Which of 13 crystals of three elements has a formation energy of −0.88 eV/atom, within 0.10 eV/atom? We calculate the formation energy with optB88-vdW in SIESTA 5.4.2, one candidate at a time.

The mean nearest-neighbour distance of each candidate is known from earlier calculations and appears below.

```
candidate  structure  mean nearest-neighbour distance (Å)
Mn2FeNi       P4/mmm                                 2.47
MgGeO3          C2/m                                 1.90
InAgO           Pma2                                 2.18
Al4Ni3Rh      P4/mmm                                 2.53
YScO3           C2/m                                 2.14
SrYPb6         Fm-3m                                 3.52
TiCu2Mo         P4mm                                 2.62
YVO4        I4_1/amd                                 1.82
ZnSiO3           R-3                                 1.83
TaNbN2          Imm2                                 2.24
Zn2SeS          Ima2                                 2.38
PbSeO3        P2_1/m                                 1.95
Nb6C2N          P312                                 2.18
```

The choice follows a trend seen in earlier results for crystals of three elements. Those with a larger mean nearest-neighbour distance mostly have a higher formation energy. The search begins with Al4Ni3Rh, whose formation energy is −0.76 eV/atom. That is too high, so the next candidate has a smaller mean nearest-neighbour distance: Mn2FeNi, at 2.47 Å. It gives 0.05 eV/atom. The rule of thumb fails for Mn2FeNi, whose result lies further from the target. Other factors than the mean nearest-neighbour distance matter too. Since the value is too high, we choose YScO3, whose mean nearest-neighbour distance is smaller at 2.14 Å. Its result is −3.89 eV/atom. From a straight line through the last two points, the target falls at a mean nearest-neighbour distance of about 2.39 Å. We take Zn2SeS (2.38 Å), the nearest one left, and get −0.89 eV/atom. The result matches the target of −0.88 eV/atom within the tolerance. This is the crystal the search looks for.